**Finding a wanted mean nearest-neighbour distance among crystals of space group P-4m2**

I used MACE-MPA-0 in MACE 0.3.16 to find which of 11 crystals of space group P-4m2 reaches a mean nearest-neighbour distance of 2.5864 Å. The tolerance was 0.0300 Å, and each run covered one candidate.

The mean atomic mass is already known for each candidate. Here it is:

```
candidate,mean atomic mass (u)
HfTiSe4,90.4
Zr2NbSiO8,36.0
Zr2NbSnO8,43.5
Si3GeO8,23.7
Zr2NbGeO8,39.7
Si3Ge4Sn,61.7
Co3Ni3PtW,91.5
Cs2Pb2Br3Cl3,102.6
TiNb3Ir8,155.4
Mn2Ni3Rh3,74.3
Fe3Cu3Sb2,75.2
```

The choice was guided by earlier results for crystals of space group P-4m2. In those, a higher mean atomic mass mostly came with a larger mean nearest-neighbour distance. The first candidate is Zr2NbSiO8. Its mean nearest-neighbour distance comes out as 1.9773 Å. The value is too low. Next came HfTiSe4, with a higher mean atomic mass of 90.4 u. That gives 2.6009 Å. So HfTiSe4 fits, with a result of 2.6009 Å. I needed two runs to get there.